### Screening films with (0001) faces for a target surface energy

Among 12 films with (0001) faces, which one has a surface energy equal to 0.838 J/m², to within 0.090 J/m²? We answer this by calculating the surface energy of candidates in turn, using MEAM in LAMMPS. Earlier calculations have provided the mean nearest-neighbour distance for every candidate. These are collected in the following table.

```json
[
  {"candidate": "Ti(0001)", "crystal structure": "hcp", "film": "9.2 Å", "mean nearest-neighbour distance (Å)": 2.9021},
  {"candidate": "Fe4CoNi2(0001)", "crystal structure": "R-3m", "film": "11.5 Å", "mean nearest-neighbour distance (Å)": 2.4058},
  {"candidate": "Li(0001)", "crystal structure": "hcp", "film": "15.0 Å", "mean nearest-neighbour distance (Å)": 3.0497},
  {"candidate": "Co(0001)", "crystal structure": "hcp", "film": "18.1 Å", "mean nearest-neighbour distance (Å)": 2.4770},
  {"candidate": "Pb(0001)", "crystal structure": "hcp", "film": "8.8 Å", "mean nearest-neighbour distance (Å)": 3.4338},
  {"candidate": "Fe2Ni(0001)", "crystal structure": "CdI2 type", "film": "9.7 Å", "mean nearest-neighbour distance (Å)": 2.4021},
  {"candidate": "CoCu2(0001)", "crystal structure": "P-3m1", "film": "12.7 Å", "mean nearest-neighbour distance (Å)": 2.5226},
  {"candidate": "Fe4Co(0001)", "crystal structure": "R-3m", "film": "12.3 Å", "mean nearest-neighbour distance (Å)": 2.4168},
  {"candidate": "Rh(0001)", "crystal structure": "hcp", "film": "15.2 Å", "mean nearest-neighbour distance (Å)": 2.6818},
  {"candidate": "Ni(0001)", "crystal structure": "hcp", "film": "10.0 Å", "mean nearest-neighbour distance (Å)": 2.4731},
  {"candidate": "CoNi2(0001)", "crystal structure": "CdI2 type", "film": "6.0 Å", "mean nearest-neighbour distance (Å)": 2.4536},
  {"candidate": "Pd(0001)", "crystal structure": "P6_3/mmc", "film": "15.8 Å", "mean nearest-neighbour distance (Å)": 2.7410}
]
```

We are guided by earlier results for films with (0001) faces: within this group, a larger mean nearest-neighbour distance mostly goes with a lower surface energy. For the first candidate, Fe2Ni(0001), we obtain a surface energy of 2.294 J/m². Since the value is too high, we choose Ti(0001), with a larger mean nearest-neighbour distance of 2.9021 Å, and obtain 2.144 J/m². That is too high, so we turn to a crystal with a larger mean nearest-neighbour distance: Pb(0001), whose mean nearest-neighbour distance is 3.4338 Å. It gives 0.356 J/m². That is too low, so we turn to a crystal with a smaller mean nearest-neighbour distance: Li(0001), whose mean nearest-neighbour distance is 3.0497 Å. It gives 0.369 J/m². After four runs, the position is as follows. The search rule and the values already obtained place the wanted mean nearest-neighbour distance between 2.9021 Å and 3.0497 Å, yet no remaining candidate lies within those limits. The nearest we came was Li(0001), with 0.369 J/m².